### Matching a required substitution energy within antimony-doped crystals that contain sulfur

For 12 antimony-doped crystals that contain sulfur, the substitution energy is computed one by one with PET-OMat-S using UPET, until a value of 2.467 eV within 0.080 eV is found. The change in volume per atom of each candidate is known from earlier calculations and is listed in the following table.

```
candidate,crystal structure,defect,change in volume (%)
Zn3HgS4,Pm,"Sb-doped, +2% biaxial strain in the (010) plane, cell of 32 atoms",1.732
AlMo4S8,F-43m,"Sb-doped, cell of 26 atoms",1.328
MgHg4S5,R3m,"Sb-doped, cell of 30 atoms",-1.263
ZrHfS4,P2_1/m,"Sb-doped, cell of 24 atoms",1.844
ZrSiS,P4/nmm,"Sb-doped, cell of 24 atoms",2.526
FeCu2SnS4,Fmm2,"Sb-doped, cell of 32 atoms",0.555
Sn3Pb3Se5S,P3m1,"Sb-doped, cell of 48 atoms",0.767
Cs2Na2TeS,P4mm,"Sb-doped, cell of 24 atoms",4.494
Zn3CdSO3,Pm,"Sb-doped, +1.5% biaxial strain in the (001) plane, cell of 32 atoms",1.033
Cu2GeSe2S,Imm2,"Sb-doped, cell of 30 atoms",1.229
SnPbSeS,Pmm2,"Sb-doped, cell of 32 atoms",1.037
MnS,R-3m,"Sb-doped, cell of 28 atoms",10.036
```

For antimony-doped crystals that contain sulfur, a higher substitution energy has mostly been found together with a larger change in volume per atom in earlier results, and candidates are chosen on this basis. The first candidate is Sb-doped Cu2GeSe2S, and its substitution energy comes out as 0.287 eV. As the value lies below the target, Sb-doped Cs2Na2TeS is selected, having a larger change in volume per atom of 4.494 %. It gives 2.393 eV. The target, 2.467 eV, is met by this crystal, which is therefore the one sought.